Among 10 crystals of space group C2/m, the task is to find one with a formation energy of −2.709 eV/atom, within 0.090 eV/atom. The formation energy is calculated with r2SCAN in VASP 6.6.1, one candidate at a time. Each candidate's mean atomic mass is already available and is shown in the table below.

```
candidate	mean atomic mass (u)
Ge3Se2S	68.0
Mg4NiO5	23.6
BaSbO3	61.4
Y3Sc4N7	38.9
SnPb3Te4	156.3
Na6ZnGe2	38.7
ZrGe3O8	36.4
Ta4VC5	83.5
WGeSn	125.1
Hf3Ti2WN6	74.9
```

Earlier results for crystals of space group C2/m show that those with a higher mean atomic mass mostly have a higher formation energy. This guides the choice of candidates.

A first calculation for BaSbO3 gives a formation energy of −2.272 eV/atom.

That is too high. A candidate with a lower mean atomic mass is needed, so Y3Sc4N7 (38.9 u) comes next and gives −2.081 eV/atom.

For Y3Sc4N7, the value moved away from the target rather than toward it. The mean atomic mass is therefore not all that counts, and the search goes on. Since the value is too high, the next choice is Mg4NiO5, with a lower mean atomic mass of 23.6 u. The result is −2.676 eV/atom.

That value is close enough to −2.709 eV/atom, so this crystal is the one sought, found after three runs.